Which of 12 crystals of space group P4mm has a mean nearest-neighbour distance of 2.50 Å, within 0.03 Å? To find out, we calculate the mean nearest-neighbour distance with PBEsol in GPAW 26.7.0, one candidate at a time.

The table below gives the known mean atomic mass of each candidate.

```
candidate   mean atomic mass (u)
ZnAlIn                        69
NbAlCoRu                      70
TiGeO3                        34
TaAlCoRu                      92
Na2Ag2TeS                     70
CoPt2RuSi8                    65
NbWSi3Ge                      72
CoSbO3                        46
Nb2Cr2CN                      53
HfFeCoNi                      88
TiTaNbCo9                     71
CoNiPtRu3                    103
```

To choose among the candidates, we relied on a trend seen in earlier results for crystals of space group P4mm: a higher mean atomic mass mostly goes with a larger mean nearest-neighbour distance. We begin the search with Nb2Cr2CN and obtain a mean nearest-neighbour distance of 2.04 Å. This is too low, so we next take a crystal with a higher mean atomic mass: HfFeCoNi, whose mean atomic mass is 88 u. It gives 2.51 Å. That matches the target of 2.50 Å, and so this crystal is the one sought. The search took two runs in total.